I looked for the biaxial strain in the (0001) plane at which Cd3Sn3B2C2 (P-6m2) has a mean nearest-neighbour distance of 2.332 Å, allowing 0.001 Å either way, and used SevenNet-l3i5 in SevenNet 0.13.0 for every run. Runs can be done at -0.8, 0, +0.8 and +1.6 % and at no other setting.

My first run was at 0 %. It gave 2.340 Å.

The current value is too high. Stretching a crystal usually moves its atoms apart, so I chose −0.8 % as the next setting. It gave 2.332 Å.

Since this lies within the tolerance, no further runs were needed. The search took two runs in total.